Using PBEsol in VASP 6.6.1, I look for the pressure at which TiRu (CsCl type) reaches a mean nearest-neighbour distance of 2.6146 Å, within 0.0010 Å. I can run calculations only at the following settings: 0, 2, 4 and 6 GPa.

Starting at 0 GPa, I get 2.6362 Å. My current result is too high, and pressure usually brings the atoms closer together. I therefore chose 2 GPa and obtained 2.6287 Å. From a straight line through the last two points, the target lies at roughly 5.8 GPa. I use 6 GPa and get 2.6148 Å. This meets the target within the tolerance, which ends the search after three runs.